**Setting the lattice parameter b of MgTi2O5 (Cmcm) by adjusting the share of Ti replaced by Zr**

I search for the share of Ti replaced by Zr at which the lattice parameter b of MgTi2O5 (Cmcm) comes to 10.1916 Å, accepting a deviation of 0.0300 Å. Each run is a PBEsol calculation in the unnamed plane-wave code. Runs are only possible at 0, 25, 50, 75 and 100 %.

The first run, at 0 %, gives 9.7119 Å. I began with the setting at the end of the range. The value there is too low, so the remaining candidates all lie on one side, and I continue with 50 %, which gives 10.0407 Å. A linear estimate from the last two runs puts the target at about 73 %. I use the nearest setting, 75 %, and obtain 10.1958 Å. I am now within the tolerance of the target and stop after three runs.

The following table gathers the runs in sequence, from the first to the last.

| share replaced (%) | b (Å) |
|---|---|
| 0 | 9.7119 |
| 50 | 10.0407 |
| 75 | 10.1958 |